# Finding the strain along [11-20] under uniaxial stress that gives GaN (wurtzite) a target band gap

For GaN (wurtzite), we search for the strain along [11-20] under uniaxial stress that gives a band gap of 1.812 eV within 0.004 eV, using PBEsol in VASP. A run is possible at 0, +0.5, +1 and +1.5 %, and at no setting in between or beyond.

The search begins at 0 %, which gives 1.894 eV.

A value that is too high at the outermost setting leaves only one direction open. The search therefore tries +1 % next and obtains 1.839 eV.

From a linear estimate through the last two points, the target lies near +1.49 %. We take +1.5 %, the nearest setting, and get 1.812 eV.

That matches the target of 1.812 eV within the tolerance, and the search ends after three runs.